Runs in tblite with GFN1-xTB are used to find the pressure at which the maximum zone-centre phonon frequency without LO shift of Si3Ge3Sn2 (P3m1) comes to 467.53 cm⁻¹, to within 5.00 cm⁻¹. The choice is restricted to 0, 2, 4 and 8 GPa.

The search begins at 0 GPa, which gives 412.81 cm⁻¹. Since the first run sat at the edge of the available settings and its value was too low, the remaining settings all lie on one side. Of these, 4 GPa is tried next and gives 468.89 cm⁻¹.

This lies close enough to the target of 467.53 cm⁻¹, and the search stops after two runs. Exactly 467.53 cm⁻¹ would lie at roughly 3.90 GPa, by interpolation between runs.